At which strain along [0001] under uniaxial stress does the mean nearest-neighbour distance of Mg2SiO4 (P-3m1) come to 1.7676 Å, within 0.0006 Å? Runs with LDA in VASP 6.6.1 were made to find out. No runs were possible between or beyond the listed settings, which were -1, 0, +1 and +2 %.

The run at 0 % came first and gave 1.7594 Å. The value so far was too low. Since stretching a crystal usually moves its atoms apart, the next run used +2 %, which gave 1.7673 Å. The value lay within the tolerance, which ended the search.